For Ag2AuSn (P3m1), we look for the share of Ag replaced by Cd at which the lattice parameter a comes to 2.9825 Å, allowing a deviation of 0.0005 Å. Each run uses LDA in SIESTA 5.4.2. Calculations are available only at the following settings: 0, 5.56, 12.5 and 25 %.

The first run, at 12.5 %, gives 2.9926 Å. The value is too high, but one result does not show the direction. A second run at 0 % gives 2.9824 Å. Since this result is within the tolerance of the target, no further run is needed. For exactly 2.9825 Å, interpolation between the runs gives about 0.12 %.